**Looking through crystals that contain tantalum for a set value of maximum zone-centre phonon frequency without LO shift**

Which of these 12 crystals that contain tantalum reaches a maximum zone-centre phonon frequency without LO shift of 350.9 cm⁻¹, within 20.0 cm⁻¹? We find out by running PET-MAD-S 1.6 in UPET 0.3.1 on one candidate after another. For reference, these are the bulk moduli of the candidates from earlier calculations.

| candidate | bulk modulus (GPa) |
|---|---|
| TiTa5C6 (Cmmm) | 251 |
| Zr3TaSi2Ge2 (Pm) | 137 |
| KTaO3 (cubic perovskite) | 182 |
| Mg2TaN3 (C2/m) | 189 |
| ZrTa2SiC4 (P3m1) | 190 |
| TaNb6C7 (R-3m) | 225 |
| TaMo2N3 (P6_3/mmc) | 293 |
| Ti3TaC4 (Pm-3m) | 247 |
| Ta2Br (C2/m) | 135 |
| TaNb5Sb6 (Cm) | 114 |
| Ta5Nb (P2/m) | 130 |
| TaNb5Bi6 (Cm) | 123 |

Among crystals that contain tantalum, a higher bulk modulus mostly goes with a higher maximum zone-centre phonon frequency without LO shift, according to earlier results. That helps us pick the next candidate.

We begin with TaNb5Bi6, which gives 227.0 cm⁻¹.

Below the target, so we choose Zr3TaSi2Ge2, whose bulk modulus of 137 GPa is higher, and obtain 350.8 cm⁻¹.

This is the crystal we were looking for, found after two runs.